Finding the strain along [001] under uniaxial stress that gives SrSe2C2N2 (C2/c) the band gap I want

The question is at which strain along [001] under uniaxial stress the band gap of SrSe2C2N2 (C2/c) reaches 3.543 eV, within 0.010 eV, and MS2 calculations in VASP are used to find it. The geometries used here come from an earlier relaxation with PBEsol. Only -3.6, -2.4, -1.2 and 0 % are available as settings for the runs.

At 0 %, the first result is 3.659 eV. The first run used the setting at the very end of the range, and its result was too high, so the search continued with the settings on the only side left, beginning with -1.2 %. It gave 3.627 eV. A straight line through the last two runs reaches the target at about -4.3 %. The nearest available setting is -3.6 %, which gives 3.511 eV. Drawing a straight line through the two most recent points puts the target near -2.9 %, so the next run is at -2.4 %, the closest setting available, and it yields 3.572 eV. No available setting hits the target. The neighbouring settings -3.6 % and -2.4 % bracket 3.543 eV, yet both miss it by more than the tolerance, with -2.4 % coming closest at 3.572 eV. Interpolating linearly between them puts the target at roughly -3.0 %.